Finding a target formation energy among crystals of space group I4/mmm

Starting from 12 crystals of space group I4/mmm, candidates were calculated one by one with LDA in GPAW to find one with a formation energy of -0.86 eV/atom, within 0.04 eV/atom.

Earlier calculations had already given the mean nearest-neighbour distance for every candidate, as shown in the following table.

```
candidate,mean nearest-neighbour distance (Å)
Bi2SeO2,2.48
SrPd2P2,2.50
TiO2,1.84
PdBi2,2.93
LuRu2Si2,2.49
Hf2CS2,2.35
NbSi2,2.66
SnPb3Te2Se2,3.06
TaSi2,2.65
VSi2,2.53
WSi2,2.58
TlCu2Se2,2.59
```

Earlier results for crystals of space group I4/mmm showed that those with a larger mean nearest-neighbour distance mostly had a higher formation energy. This guided the choice of candidates.

The search began with WSi2, whose formation energy came out as -0.43 eV/atom. Being too high, this pointed to a crystal with a smaller mean nearest-neighbour distance. The choice was Bi2SeO2, with 2.48 Å, and it gave -1.18 eV/atom. From the last two results, a straight line pointed to a mean nearest-neighbour distance of about 2.52 Å. The remaining crystal closest to this was VSi2, with 2.53 Å. Its result was -0.49 eV/atom. To bring the value down, a smaller mean nearest-neighbour distance was needed. LuRu2Si2, with a mean nearest-neighbour distance of 2.49 Å, came next and gave -0.86 eV/atom. With this, the crystal matching -0.86 eV/atom had been found, after four runs.